At which share of Hf replaced by Ti does the density of HfO2 (P4_2/nmc) reach 7.66 g/cm³, within 0.30 g/cm³? This is answered by calculations with PBEsol in GPAW 26.7.0. We can perform runs at 0, 25, 50, 75 and 100 %, but at no other settings.

Starting at 75 %, the result is 6.18 g/cm³. The value lies below the target, and a single point does not tell the direction, so we try 25 % next and obtain 9.13 g/cm³. From the last two results a linear estimate of 50 % follows. The nearest available setting to this is 50 %, which gives 7.63 g/cm³. The result lies close enough to the target of 7.66 g/cm³, and the search stops after three runs.